## Setting the volume per atom of SrGeO3 (cubic perovskite) by varying the biaxial strain in the (111) plane

We seek the biaxial strain in the (111) plane at which SrGeO3 (cubic perovskite) has a volume per atom of 10.36 Å³. A deviation of 0.03 Å³ is accepted. The volume per atom is calculated with PBEsol, using ABINIT 10.8.3. Calculations are available only at the following settings: -3.6, -2.4, -1.2 and 0 %.

The first run, at 0 %, gives 10.98 Å³. So far the result is too high. It is known that stretching a crystal usually gives it more volume. The search therefore moves to -2.4 %. The value there is 10.58 Å³. A straight line through the two latest results suggests about -3.7 %. Since -3.6 % is the nearest setting, we run there. It gives 10.38 Å³. This lies within the tolerance of the target, so the search ends.